For YSc2In2N5 (C2/m), we search for the share of In replaced by Al that brings the volume per atom to 12.770 Å³, accepting any result within 0.090 Å³. All runs use SevenNet-0 in SevenNet. Runs are available at 0, 25, 50, 75 and 100 % and at no other settings.

The first run, at 100 %, gives 11.065 Å³. With the starting setting at the edge of what is available and its result below the target, the search can only proceed in one direction. It moves to 50 %, where the calculation returns 11.894 Å³. The last step went the right way but not far enough, so the next run is at 0 %, further on. It gives 12.784 Å³. The result is close enough to the target of 12.770 Å³, and no further runs are needed.

The table below lists every run described above, in the order in which it was made.

| share replaced (%) | volume per atom (Å³) |
|---|---|
| 100 | 11.065 |
| 50 | 11.894 |
| 0 | 12.784 |